Among 16 bismuth-doped crystals, a crystal with a substitution energy of 1.5 eV within 0.2 eV is sought. The substitution energy is calculated for one candidate at a time, with PBE+D3(BJ) in VASP. Earlier calculations give the change in volume per atom of every candidate, as listed in the following table.

```
candidate  crystal structure                                                              defect  change in volume (%)
WMoSe2S2               P-6m2                                          Bi-doped, cell of 24 atoms                 5.255
WMoS4                  P-3m1                                          Bi-doped, cell of 48 atoms                 2.319
WMoSeS3                 P3m1                                          Bi-doped, cell of 24 atoms                 2.047
In2Te3                  R-3m                                          Bi-doped, cell of 35 atoms                 0.027
ZrSnSeS3                P3m1                                          Bi-doped, cell of 24 atoms                 1.412
WMoTeSe3                P3m1                                          Bi-doped, cell of 36 atoms                 1.056
Sn4SeS7                   Pm                                          Bi-doped, cell of 24 atoms                 1.208
In4TeSeS2               P3m1                                          Bi-doped, cell of 32 atoms                -0.341
GaSe                     R3m                                          Bi-doped, cell of 28 atoms                 1.439
TiMoS4                 P-6m2                                          Bi-doped, cell of 24 atoms                 3.316
PtSnSe4                P-3m1                                          Bi-doped, cell of 24 atoms                 0.928
WSnSe4                 P-6m2                                          Bi-doped, cell of 24 atoms                 1.259
SbSeI                   Pnma                                          Bi-doped, cell of 24 atoms                 1.906
TaMoTeSe3               P3m1                                          Bi-doped, cell of 24 atoms                -0.741
GaInTeSe                P3m1                                          Bi-doped, cell of 32 atoms                 0.959
MoSe2               P6_3/mmc  Bi-doped, +3% biaxial strain in the (0001) plane, cell of 24 atoms                 0.076
```

For bismuth-doped crystals, earlier results indicate that the substitution energy is mostly higher where the change in volume per atom is larger. Candidates are chosen accordingly.

The substitution energy of Bi-doped WSnSe4, taken first, comes out as 0.5 eV.

As the last value lies below the target, Bi-doped SbSeI, with a larger change in volume per atom of 1.906 %, follows. It yields 1.4 eV.

This crystal is therefore the one sought, and the search ends after two runs.